# Search over biaxial strain in the (0001) plane for a chosen strain normal to the plane of Ga2Ge2Te5 (P-3m1)

The target is a strain normal to the plane of -1.077 % for Ga2Ge2Te5 (P-3m1), with a tolerance of 0.200 %. The setting varied is the biaxial strain in the (0001) plane. Each run uses rev-vdW-DF2 in VASP 6.6.1. Calculations are available only at -1.6, -0.8, +0.8 and +1.6 %.

Run 1 is at -0.8 % and gives 0.903 %.

A result that is too high calls for a change of setting. The change is chosen because a crystal that is stretched in a plane usually gets thinner across it. +0.8 % is taken next. It yields -0.954 %. The result matches the target of -1.077 % within the tolerance. No further run is needed.